Which of 9 crystals of space group P3m1 that contain carbon has an elastic constant C44 of 151.78 GPa, within 5.00 GPa? Candidates are calculated one after another with PBE in the unnamed code. Each candidate's formation energy, taken from earlier calculations, is shown in the following table.

```
candidate	formation energy (eV/atom)
Si5GeC6	-0.1529
TaSiC2	-0.0597
WSi3C4	0.0105
Si4GeC5	-0.1284
Ga2CO	-0.4573
In2CO	-0.0707
Ge2Pb3C	0.7718
Nb2WCN2	-0.7558
Ge11C	0.2508
```

Among crystals of space group P3m1 that contain carbon, a higher formation energy has mostly gone with a lower elastic constant C44 in earlier results, and the search uses this to choose.

The first candidate is WSi3C4, with an elastic constant C44 of 110.28 GPa.

With the result too low, Si5GeC6 is chosen for its lower formation energy of -0.1529 eV/atom. It returns 152.67 GPa.

This crystal matches the target of 151.78 GPa and is the one that was looked for. The search ends after two runs.